## Which of the films that contain arsenic reaches a target ionisation energy

This brief searches 11 films that contain arsenic for one whose ionisation energy is 2.01 eV, to within 0.04 eV. Each candidate is calculated in turn with HSE06@PBE, using GPAW. All geometries had been relaxed with r2SCAN prior to the calculations reported here. Below, the band gap of each candidate is given as found in earlier calculations.

```
candidate         crystal structure    film  band gap (eV)
Al2GaAsP2(11-20)               P3m1   3.9 Å            2.8
Al2GaAs3(100)                  Imm2  12.1 Å            1.7
Ga5As4P(100)                   Imm2   4.0 Å            2.3
Tl3AsSe2S(010)                   Cm   9.6 Å            1.9
AlGa2As3(010)                  Imm2  12.1 Å            1.6
Al5AsP4(100)                   Imm2   7.8 Å            2.1
Cs4CdAsP(11-20)                 R3m   6.2 Å            0.9
AlIn2As3(010)                  Imm2   6.3 Å            1.1
GaAlAs2(100)                 Pmn2_1  12.2 Å            1.6
MgBe2As2(11-20)               P-3m1   3.8 Å            2.5
Al5SbAs3P(010)                   Cm   4.1 Å            2.6
```

For films that contain arsenic, earlier results suggest that the band gap and the ionisation energy tend to rise together. Candidates with a larger band gap are therefore expected to have a higher ionisation energy.

Calculating Ga5As4P(100) first gives an ionisation energy of 5.72 eV. To bring the value down, the search moves to a smaller band gap. With 0.9 eV, Cs4CdAsP(11-20) is chosen, and it gives 2.03 eV. This crystal is the one that was looked for, and the search ends here.